At what pressure does the mean nearest-neighbour distance of BaZnSe2 (P3m1) come to 2.6160 Å, within 0.0020 Å? Calculations with AM05 in VASP answer this. The available settings are limited to 0, 0.5, 1, 1.5 and 2 GPa.

Starting at 0 GPa, the result is 2.6224 Å. Our current value is too high, and pressure usually brings the atoms closer together. The search therefore moves to 0.5 GPa, which gives 2.6123 Å. Between the neighbouring settings 0 GPa and 0.5 GPa, the results bracket the target of 2.6160 Å, but neither lies within the tolerance. So no available setting works here. The nearest is 0.5 GPa, giving 2.6123 Å, and a straight line between the two results suggests the target would be met at about 0.32 GPa.